You wanted to know which of the 12 films that contain tungsten has a surface energy of 2.737 J/m², within 0.100 J/m². Since the surface energy has to be calculated for one candidate at a time, I ran them one after another with LDA in Quantum ESPRESSO. From earlier calculations, the mean nearest-neighbour distance of each candidate is already known, as the table below shows.

```
candidate      crystal structure    film  mean nearest-neighbour distance (Å)
TiTaWMo(010)                Cmm2   6.8 Å                               2.6677
WPbO4(001)                I4_1/a  11.6 Å                               1.9063
Sr2MgWO6(100)               I4/m   5.5 Å                               1.9356
WMo4(010)                   Fmmm   4.4 Å                               2.5358
WMoC2S2(010)                  Cm   5.6 Å                               1.8944
TaW3(110)                  Fm-3m   6.7 Å                               2.6819
AlCoW(0001)               P3_112  10.7 Å                               2.4796
WMo(100)                    Cmmm  10.9 Å                               2.6444
WMoN2(100)                  Pnnm   9.8 Å                               2.0979
ReW2(001)                   Fmmm  19.8 Å                               2.6570
MnW3(0001)                  R-3m   3.6 Å                               2.3350
WMoSi4(100)                 C2/m   3.9 Å                               2.4748
```

In earlier results for films that contain tungsten, the ones with a larger mean nearest-neighbour distance mostly have a higher surface energy too, so I picked candidates with that in mind.

The first candidate was TaW3(110), with a surface energy of 3.649 J/m². This was too high, which called for a smaller mean nearest-neighbour distance. I chose WMoSi4(100) at 2.4748 Å, and the result was 2.708 J/m². This is therefore the crystal the search was meant to find, reached after two runs.